This section seeks the pressure that brings the lattice parameter a of NbNO (I4_1md) to 3.918 Å, within 0.002 Å. The calculations are done with PBE in VASP. Only the settings 0, 4, 8 and 16 GPa were available for the runs.

The first run, at 0 GPa, gives 3.933 Å. It is known that pressure usually shortens the lattice parameters. With the present value too high, the next run therefore uses 8 GPa, which yields 3.909 Å. Linear estimation from the last two runs gives about 5.0 GPa. Of the available settings, 4 GPa lies nearest, and it yields 3.919 Å. Here the tolerance is met, and the search stops after three runs in total.